The biaxial strain in the (0001) plane at which the density of Ba3FeN3 (P6_3/m) equals 5.23 g/cm³ within 0.02 g/cm³ is sought. Calculations are carried out with MACE-MPA-0 in MACE 0.3.16. Runs are possible at the following settings only: -4.5, -3, -1.5 and 0 %.

The initial setting is -1.5 %, for which the calculation gives 5.33 g/cm³.

Because stretching a crystal usually lowers its density and the current value is too high, 0 % is chosen for the next run. It yields 5.22 g/cm³.

Since 5.22 g/cm³, obtained at 0 %, is within the accepted tolerance, 0 % is taken as the result of the search.